Target: an in-plane stress of -2.2 GPa for CaLi4N2 (I4_1/amd), within 0.4 GPa. Variable: biaxial strain in the (001) plane. Method: PBE+D3(BJ) in SIESTA 5.4.2. The calculations can be done at -2.4, -1.2, +1.2 and +2.4 % and at no other setting.

The search begins at +2.4 %, with a result of 3.4 GPa.

Because more stretching needs more tensile stress and the current value is too high, the next setting to try is +1.2 %. This yields 1.8 GPa.

The last step went the right way but not far enough. The next run is at -1.2 %, further on. It gives -2.1 GPa.

That meets the tolerance, and the search stops after three runs.